Calculations at the r2SCAN level in VASP 6.6.1 are used here to find at which biaxial strain in the (010) plane the minimum direct gap of Al3In5N8 (C2/m) equals 1.630 eV, within 0.020 eV. We can run the calculations at -0.5, 0, +0.5 and +1 %, and at no other settings.

Starting at 0 %, the calculation gives 1.821 eV. The result lies above the target. To find out which way to move, a second run is made at -0.5 %, giving 1.921 eV. From the last two runs, a straight line puts the target at about +0.95 %. Closest to that is +1 %, with a result of 1.619 eV. That is close enough to 1.630 eV, and the search stops after three runs.